The question for this entry: at which biaxial strain in the (0001) plane does the minimum direct gap of Li2NbBiO6 (R-3) reach 2.91 eV, within 0.01 eV? We answer it with HSE06@PBE calculations in GPAW. The crystal structures were relaxed beforehand with PBE, not with the method used for these values. Only 0, +0.75, +1.5 and +2.25 % are available as settings for a run.

Starting point: 0 %, which gives 2.96 eV. The first run sat at one end of the available range and came out too high, so only settings on one side remain. The next run uses +0.75 % and gives 2.91 eV. The result lies within the tolerance, and we stop the search at this point.